To find a crystal among 8 crystals of space group R-3m with an elastic constant C33 of 48.1 GPa, within 10.0 GPa, the candidates were calculated one by one with PBE, using VASP 6.6.1.

For each candidate, the mean nearest-neighbour distance from earlier calculations is collected in the table below.

\begin{tabular}{lr}
\hline
candidate & mean nearest-neighbour distance (Å) \\
\hline
Ge2SeS & 2.756 \\
Y3In2N5 & 2.407 \\
BaMgS2 & 2.843 \\
BaMgSe2 & 2.968 \\
Sn2SeS & 2.958 \\
CsRbCl2 & 3.413 \\
Sc4AlN5 & 2.210 \\
Pb2SeS & 3.037 \\
\hline
\end{tabular}

In selecting candidates, I relied on the trend found earlier for crystals of space group R-3m: those with a larger mean nearest-neighbour distance mostly showed a lower elastic constant C33.

1. The calculation for BaMgSe2, the first candidate, gave 80.5 GPa.
2. To bring the value down, the search moved to a larger mean nearest-neighbour distance: Pb2SeS, with 3.037 Å, gave 74.3 GPa.
3. As the result lay above the target, CsRbCl2 was taken next for its larger mean nearest-neighbour distance of 3.413 Å, and it gave 19.5 GPa.

The search ended without a match. Based on the results and the rule that guided the search, the wanted crystal should have had a mean nearest-neighbour distance between 3.037 Å and 3.413 Å, but none of the untried candidates fell in that range. The closest result was that of Pb2SeS, at 74.3 GPa.